Which pressure gives Mg3Sb2 (P-3m1) the wanted lattice parameter c

The lattice parameter c of Mg3Sb2 (P-3m1) is to be brought to 7.1511 Å (tolerance 0.0080 Å) by varying the pressure. Each run uses PBE+D4 in CP2K. Only the following settings are open for runs: 0, 2, 3 and 4 GPa.

At 0 GPa the first run gives 7.3042 Å. The value is too high. Pressure usually shortens the lattice parameters, so the search moves to 2 GPa, which gives 7.1665 Å. Right direction, too short a step. Run at 3 GPa: 7.1467 Å. That meets the target 7.1511 Å within tolerance. Search stopped after three runs. Exactly 7.1511 Å would lie at about 2.78 GPa, interpolated from the runs.